**Screening crystals that contain aluminium for a target density**

Among 11 crystals that contain aluminium, one with a density of 4.753 g/cm³, within 0.200 g/cm³, is sought. Calculations with SevenNet-0 in SevenNet 0.13.0 are run one candidate at a time. The candidates and their known mean atomic masses are listed below.

```
candidate           mean atomic mass (u)
LaYAl2O6 (P-3m1)                      38
V4AlS8 (F-43m)                        37
Al3Ga2BAs6 (P31m)                     57
KZr2AlO6 (Amm2)                       34
YScAl2In4N8 (Fmm2)                    47
Al2Ni (CdI2 type)                     38
Al5InP3N3 (Cm)                        32
Al2Ga3Sb4As (Cm)                      83
Al6CoNiRu (P3m1)                      42
LuAlO3 (R3m)                          50
Al2NiCuPt (P3m1)                      74
```

We choose candidates using a trend in earlier results for crystals that contain aluminium. In these, the density is mostly higher when the mean atomic mass is higher.

Al2NiCuPt is the first candidate. It gives 8.315 g/cm³. This is too high, so the next candidate has a lower mean atomic mass: LaYAl2O6, with 38 u. It gives 4.856 g/cm³. This crystal is the one we looked for. The search ends here.